We determine the biaxial strain in the (0001) plane for which the strain normal to the plane of KPd2O3 (R-3m) equals -0.3 % within 0.1 %, and we do so by running PBE calculations in GPAW 26.7.0. For this question, the available settings are -1, -0.5, +0.5 and +1 %, and we cannot compute any values in between.

The first run, at +1 %, gives -0.6 %.

So far the result is too low. We know that a crystal that is stretched in a plane usually gets thinner across it. This points to +0.5 %, which yields -0.3 %. The result falls within the tolerance, so no further run is needed.